**Solution sheet: shear modulus of crystals of space group Cmmm that contain gallium**

The candidates are 10 crystals of space group Cmmm that contain gallium. The goal is a shear modulus of 45.76 GPa, within 3.00 GPa. We calculate the shear modulus of one candidate after another, with MACE-MPA-0 in MACE.

The mean nearest-neighbour distance of every candidate is known from earlier calculations. Here they are.

```json
[
  {"candidate": "ScAlGa2N4", "mean nearest-neighbour distance (Å)": 2.11},
  {"candidate": "La2AlGa3Ni2", "mean nearest-neighbour distance (Å)": 2.64},
  {"candidate": "Ga3Ru5", "mean nearest-neighbour distance (Å)": 2.62},
  {"candidate": "BaCaAl4Ga4", "mean nearest-neighbour distance (Å)": 2.78},
  {"candidate": "Nb2AlGa5", "mean nearest-neighbour distance (Å)": 2.67},
  {"candidate": "LaGa2Pd", "mean nearest-neighbour distance (Å)": 2.74},
  {"candidate": "LaGaInCo", "mean nearest-neighbour distance (Å)": 2.67},
  {"candidate": "Sc2AlGa", "mean nearest-neighbour distance (Å)": 2.96},
  {"candidate": "GaFe5", "mean nearest-neighbour distance (Å)": 2.49},
  {"candidate": "GaFe2B2", "mean nearest-neighbour distance (Å)": 2.00}
]
```

Earlier results for crystals of space group Cmmm that contain gallium show that a larger mean nearest-neighbour distance mostly goes with a lower shear modulus. We use this to choose.

The calculation for ScAlGa2N4 comes first. It gives a shear modulus of 107.61 GPa.

The result is above the target. We pick a crystal with a larger mean nearest-neighbour distance. This is Nb2AlGa5, at 2.67 Å. It gives 95.58 GPa.

This is too high, so we need a larger mean nearest-neighbour distance. Sc2AlGa has 2.96 Å. Its result is 44.65 GPa.

This crystal matches the target. The search ends.